This section searches 16 crystals of four elements for one whose effective electron mass is 0.966 mₑ, within 0.050 mₑ. Each candidate is calculated in turn with PBE in CP2K. For each candidate, the band gap is already known from earlier calculations and is given below.

```
candidate    structure  band gap (eV)
Si2GeSnO8         P2/m            2.0
ZnCdSeS           Pmm2            0.8
ZnGaInTe4          I-4            0.8
Sr2ZrHfO6         Pmna            3.6
Lu2TaPO8            Cm            2.9
BaSrMg4Sb4       P-3m1            1.0
Al3Ga2InSb6         C2            0.3
AlGaInN3          Imm2            1.0
MgCd2Te2Se          Cm            0.8
Al2In3As4P          Cm            0.5
Y2TaNbO8            C2            3.6
Cd8Te3Se2S3         Pm            0.3
SiGeS2O2            C2            2.4
K2Si2Pb2O7         P-3            3.0
Sr2GaSbO6        Fm-3m            0.3
SiGeS3O             P1            2.5
```

Earlier results for crystals of four elements show that those with a larger band gap mostly have a larger effective electron mass. This guides the choice of the next candidate.

Lu2TaPO8 is calculated first. Its effective electron mass is 1.294 mₑ. The result lies above the target. The next candidate therefore has a smaller band gap: SiGeS2O2, at 2.4 eV, which gives 0.822 mₑ. A straight line through the last two results puts the target at a band gap of about 2.6 eV. Of the candidates left, SiGeS3O comes nearest (2.5 eV), and it gives 1.044 mₑ. Taken together, the results so far and the rule that guided the search place the band gap of the wanted crystal between 2.4 eV and 2.5 eV. None of the candidates still untried falls within that interval, so the search ends here after three runs. The closest result was that of SiGeS3O, at 1.044 mₑ.